# Finding a crystal with a given mean nearest-neighbour distance among crystals that contain gallium

The search covers 11 crystals that contain gallium. Sought: a mean nearest-neighbour distance of 2.89 Å within 0.03 Å, calculated with r2SCAN+rVV10 in the unnamed plane-wave code, one candidate per run. The mean atomic mass is already known for each candidate:

| candidate | mean atomic mass (u) |
|---|---|
| Sc3GaO (Pm-3m) | 44.1 |
| Nb3Ga (Pm-3n) | 87.1 |
| GaSe (P-6m2) | 74.3 |
| GaNi4Ge3 (Im-3m) | 65.3 |
| AlGa4In3P8 (Pm) | 56.1 |
| GaInTe2 (I222) | 109.9 |
| ScGaO3 (Cm) | 32.5 |
| Li12Ga4SO11 (Amm2) | 20.4 |
| AlGa2BN4 (Cm) | 29.2 |
| AlGa3PN3 (Cm) | 38.6 |
| Ga3O4 (Fd-3m) | 39.0 |

For crystals that contain gallium, mean atomic mass and mean nearest-neighbour distance have mostly risen together in earlier results: a higher mean atomic mass, a larger mean nearest-neighbour distance. Candidates are picked accordingly.

1. The first candidate, GaNi4Ge3, gives 2.52 Å.
2. A higher mean atomic mass should raise the result. Candidate Nb3Ga (87.1 u) gives 2.65 Å.
3. Since the value is below the target, GaInTe2 follows, with its higher mean atomic mass of 109.9 u. It gives 2.87 Å.

This crystal meets the target within tolerance, found after three runs. End of search.